### ZnS (wurtzite): mean nearest-neighbour distance controlled by biaxial strain in the (11-20) plane

The question is which biaxial strain in the (11-20) plane gives ZnS (wurtzite) a mean nearest-neighbour distance of 2.3074 Å, allowing 0.0010 Å. It is settled by PBEsol calculations in GPAW. The data cover the settings -3, -2, -1 and 0 % and no others.

A first calculation at 0 % returns 2.3184 Å.

It is known that stretching a crystal usually moves its atoms apart. With the current value too high, the next run uses -2 % and yields 2.2976 Å.

Drawing a straight line through the two latest results puts the target near -1.1 %. At -1 %, the nearest setting, the result is 2.3076 Å.

With that, the result lies within the tolerance, and the search stops after three runs.